### Locating a crystal with a given minimum direct gap among crystals that contain potassium

Among 11 crystals that contain potassium, which one has a minimum direct gap of 1.534 eV, to within 0.200 eV? Each candidate is calculated in turn with PBE, using GPAW. The following table gives the known mean atomic mass for each candidate.

| candidate | structure | mean atomic mass (u) |
|---|---|---|
| KYTi2O6 | Amm2 | 32 |
| KYS2 | R-3m | 48 |
| K2Ca2AsP | P4mm | 44 |
| K2Au2GeSe4 | Fddd | 96 |
| K4HgAs2 | R-3m | 72 |
| RbKMg2F6 | Fm-3m | 29 |
| K2MgI4 | I4/mmm | 87 |
| KSr2AsCl2 | P-6m2 | 60 |
| KMnBi | P4/nmm | 101 |
| KBrO3 | R3m | 33 |
| Cs2KGaF6 | Fm-3m | 49 |

Previous work on crystals that contain potassium shows that a higher mean atomic mass mostly comes with a smaller minimum direct gap, which gives us a sensible order in which to try the candidates. We start with KMnBi. Its minimum direct gap is calculated to be 0.565 eV. To bring the value up, we pick a crystal with a lower mean atomic mass: K2MgI4, at 87 u. This gives 2.793 eV. The last two results, joined by a straight line, point to a mean atomic mass near 95 u. We therefore try K2Au2GeSe4 (96 u), the nearest remaining candidate, and obtain 1.400 eV. That is within the tolerance, so the search ends here after three runs.